Calculations with SCAN in VASP 6.6.1, made for one candidate at a time, are used to identify which of 9 crystals that contain phosphorus has a band gap of 0.766 eV, within 0.050 eV. The calculations start from structures previously relaxed with PBEsol. Known values of the mean atomic mass for all candidates appear in the table below.

| candidate | mean atomic mass (u) |
|---|---|
| BP (wurtzite) | 21 |
| ZrCu2P2 (P-3m1) | 56 |
| Al5Sb3AsP (Cm) | 61 |
| InB2PN2 (Cm) | 33 |
| TaNb2P3 (Immm) | 77 |
| GaPO4 (I-4) | 27 |
| Ta3Nb2P5 (Cm) | 88 |
| GaIn4AsP4 (Cm) | 73 |
| FeMoBiP (P3m1) | 98 |

Previous results show a trend within crystals that contain phosphorus: a higher mean atomic mass mostly goes with a smaller band gap. The search uses this to choose.

The first candidate is TaNb2P3, with a calculated band gap of 0.000 eV. A lower mean atomic mass is needed after this low result, and Al5Sb3AsP, at 61 u, is calculated next, giving 1.024 eV. Joining the last two results by a straight line gives a mean atomic mass of roughly 65 u for the target. With a mean atomic mass of 73 u, GaIn4AsP4 is the closest of those left, and its result is 0.801 eV. Since its value falls within the tolerance, this crystal is the one sought.